Which of these 12 crystals of two elements has a band gap of 3.51 eV, within 0.30 eV? I calculated the band gap with B1WC in VASP, one candidate at a time. All structures come from an earlier relaxation with HSE06+D3. The candidates, with their known mean atomic mass:

```
candidate  structure  mean atomic mass (u)
CO2         P4_2/mnm                 14.67
InSe        P6_3/mmc                 96.90
CO2             Pa-3                 14.67
SO2             Aea2                 21.35
CO2           rutile                 14.67
AsCl3            R-3                 45.32
Se2C            Pnma                 56.65
SnO             Cmce                 67.35
HfSe2      CdI2 type                112.14
SnS2            R-3m                 60.94
CO2             Pbcn                 14.67
Se2C        P4_2/mnm                 56.65
```

I chose the next candidate using a trend from earlier results for crystals of two elements: where the mean atomic mass is higher, the band gap is mostly smaller. The search starts at HfSe2, whose band gap is 1.23 eV. Below the target, so I went to a lower mean atomic mass. InSe (96.90 u) gives 1.27 eV. Too low. I moved to SnS2, whose mean atomic mass is lower at 60.94 u, and got 2.17 eV. Since the result is below the target, I picked AsCl3, with a lower mean atomic mass of 45.32 u. Its result is 5.09 eV. Too high. I moved to Se2C (Pnma), whose mean atomic mass is higher at 56.65 u, and got 3.38 eV. This crystal fits the target within the tolerance, and I stopped the search after five runs.